### Locating the biaxial strain in the (0001) plane at which SnPbTeSe (R3m) reaches a set maximum zone-centre phonon frequency without LO shift

Using CP2K 2026.2 with LDA, we vary the biaxial strain in the (0001) plane for SnPbTeSe (R3m) until its maximum zone-centre phonon frequency without LO shift comes to 142 cm⁻¹, within 1 cm⁻¹. Only the settings -3.6, -2.4, -1.2 and 0 % can be computed, and the search is restricted to them.

We start at -1.2 % and obtain 132 cm⁻¹. This is too low, and one run does not show which way to go. A second run at -2.4 % gives 137 cm⁻¹. A straight line through the last two runs reaches the target at about -3.6 %. The nearest available setting is -3.6 %, which gives 142 cm⁻¹. That meets the target of 142 cm⁻¹ within the tolerance. The search ends after three runs.

Table of runs to date, in the order performed:

```
strain (%)  max. phonon at Γ, no LO shift (cm⁻¹)
-1.2                                         132
-2.4                                         137
-3.6                                         142
```